Selection of a crystal of prescribed formation energy from crystals that contain tin

Sequential PBE+U calculations in VASP 6.6.1 are used to identify, among 14 crystals that contain tin, a crystal with a formation energy of -1.67 eV/atom within 0.09 eV/atom.

The following table lists the known mean atomic mass of each candidate.

| candidate | mean atomic mass (u) |
|---|---|
| Gd2Co3Sn5 (Ibam) | 108.5 |
| Gd3Au6Si2Sn3 (Pmmn) | 147.6 |
| Cr3SnPbO9 (Cc) | 44.7 |
| Gd6Mg17Sn6C (Fm-3m) | 69.4 |
| LiCoSnO4 (Imma) | 35.5 |
| KNiSnO4 (Pnma) | 40.1 |
| La3Fe5SnO14 (P321) | 45.2 |
| EuCo6Sn6 (P6/mmm) | 93.7 |
| Li2Eu2Sn (Fdd2) | 87.3 |
| La3CoSnO8 (Cmcm) | 55.6 |
| CdNi3Sn4O12 (Im-3) | 47.8 |
| Gd3Zr2AlSn3 (P6_3/mcm) | 115.3 |
| GdMgSn (Pnma) | 100.1 |
| V4SnO12 (C2) | 30.3 |

Candidates are ordered using a trend found earlier for crystals that contain tin, in which a higher mean atomic mass mostly goes with a higher formation energy.

The first calculation, for V4SnO12, yields -2.23 eV/atom. The value falls short of the target. CdNi3Sn4O12, whose mean atomic mass is higher at 47.8 u, is calculated next. It gives -1.66 eV/atom. This crystal is therefore identified as the one sought, and no further candidates are examined.